### Identification among crystals of three elements of a crystal with a given minimum direct gap

The aim is to identify, among 11 crystals of three elements, one whose minimum direct gap equals 1.000 eV within 0.100 eV. Each candidate is calculated separately in VASP using MS2. For each candidate, the formation energy is available from earlier work and appears in the table below.

```
candidate,formation energy (eV/atom)
LaYO3 (P3m1),-3.648
In3I2Br (P-6m2),-0.458
CsLuS2 (R-3m),-1.922
Cd2SeS (P6_3mc),-0.589
Al2AsP (R3m),-0.672
CdPbSe2 (P-4m2),-0.382
Cs2PtC2 (P-3m1),-0.006
ZrHfO4 (I4_1/a),-3.661
ZnCdSe2 (P-4m2),-0.603
PbTiO3 (cubic perovskite),-2.478
ZrHfO4 (Cmmm),-3.631
```

The search is guided by earlier results for crystals of three elements: in these, a higher formation energy is mostly accompanied by a smaller minimum direct gap.

1. For the first candidate, ZnCdSe2, the calculation yields 1.145 eV.
2. With the value too high, In3I2Br is chosen next for its higher formation energy of -0.458 eV/atom. The calculation returns 1.051 eV.

This is close enough to the target of 1.000 eV, and the search concludes with this crystal after two runs.